Selecting one of the crystals of space group P3m1 by its minimum direct gap

Calculations with PW91 in FLEUR were made one candidate at a time to find which of 9 crystals of space group P3m1 had a minimum direct gap of 0.426 eV, with a tolerance of 0.100 eV. The calculations started from structures that had already been relaxed with PBEsol.

The table below lists the mean atomic mass of the candidates, which was known before the search began.

```
candidate,mean atomic mass (u)
Mg2SeS,39.9
Al2InAs3,65.6
InAlSb2,96.3
InBN2,38.4
MgZnPbS3,65.5
CuAgB2H8,16.8
Al3GaSb4,79.7
MgZnCdS3,49.7
NaAgB2H8,13.4
```

Among crystals of space group P3m1, a higher mean atomic mass had mostly gone with a smaller minimum direct gap in earlier results. The choice of candidates followed this trend.

1. For Al2InAs3, the first candidate, the minimum direct gap was 0.821 eV.
2. This was too high, so a crystal with a higher mean atomic mass was taken next: Al3GaSb4, whose mean atomic mass was 79.7 u. It gave 0.454 eV.

This met the target: Al3GaSb4 gave 0.454 eV, and no further candidates were needed.